The task is to find the share of Al replaced by In at which AlN (wurtzite) has a band gap of 1.0 eV. A deviation of 0.2 eV is allowed. Each run is a calculation with PBEsol, done in the unnamed code. The allowed settings are 0, 16.7, 66.7, 83.3 and 100 %. We cannot run a calculation at any other setting.

The first run is at 0 %. It gives 4.1 eV.

Step 2. The value from the first run is too high. That run used an end setting, so all remaining settings lie on one side of it. We take 66.7 % next. The result is 1.0 eV. The result lies within the tolerance. We are done after two runs.